This part searches for a value of the strain along [001] under uniaxial stress that brings the minimum optical phonon frequency of LuSc2N3 (Immm) to 171 cm⁻¹. Results within 1 cm⁻¹ count as a match. The method is r2SCAN, and the program is VASP 6.6.1. Runs are possible only at the following settings: 0, +0.8, +1.6 and +2.4 %.

The first calculation is at 0 %. The result is 177 cm⁻¹. A value above the target at the end of the range leaves only one direction open. The run with +0.8 % comes next and gives 174 cm⁻¹. The last two runs define a straight line. This line reaches the target at roughly +1.60 %. The run at the nearest setting, +1.6 %, gives 170 cm⁻¹. This result is within the tolerance of the target. The search ends here.